# Which of the point defects in crystals that contain indium has the change in volume per atom we need

This search covers 11 point defects in crystals that contain indium and looks for a change in volume per atom of 1.183 % within 0.070 %, using GFN1-xTB as implemented in tblite 0.8.0 for one candidate after another.

The following table collects the distance to the site's neighbours of the candidates from earlier calculations.

| candidate | crystal structure | defect | mean distance to neighbours (Å) |
|---|---|---|---|
| Ga3InP4 | R3m | Si-doped, +3% biaxial strain in the (0001) plane, cell of 32 atoms | 2.292 |
| GaInAsP | P3m1 | Pb-doped, cell of 32 atoms | 2.689 |
| Ga3InAs4 | P3m1 | Se-doped, cell of 48 atoms | 2.581 |
| In6SbAs2P3 | P31m | S-doped, cell of 36 atoms | 2.613 |
| Al5In2P7 | R3m | Zn-doped, cell of 42 atoms | 2.603 |
| Ga2InP3 | Cm | As-doped, −3.6% biaxial strain in the (11-20) plane, cell of 24 atoms | 2.484 |
| In3As2P | I-4m2 | 6.67% Pb, −1.5% biaxial strain in the (001) plane | 2.741 |
| InMo6Se8 | R-3 | Br-doped, cell of 30 atoms | 2.757 |
| InP | I-4m2 | C-doped, −1.5% biaxial strain in the (001) plane, cell of 32 atoms | 2.284 |
| Ga2InAsP2 | P3m1 | Se-doped, cell of 24 atoms | 2.606 |
| GaInP2 | Pmn2_1 | Hg-doped, cell of 32 atoms | 2.588 |

Earlier results tell us that for point defects in crystals that contain indium, the change in volume per atom is mostly larger when the distance to the site's neighbours is larger. That guides the choice here.

We begin with Se-doped Ga2InAsP2 and obtain 2.649 %. Above target, so we go to As-doped Ga2InP3, whose distance to the site's neighbours is smaller at 2.484 Å. Result: 0.244 %. From the two latest results, a straight line gives a distance to the site's neighbours of roughly 2.532 Å. Among those left, Se-doped Ga3InAs4 is nearest with 2.581 Å, and its result is 1.219 %. That meets the target of 1.183 % within the tolerance, and the search stops here.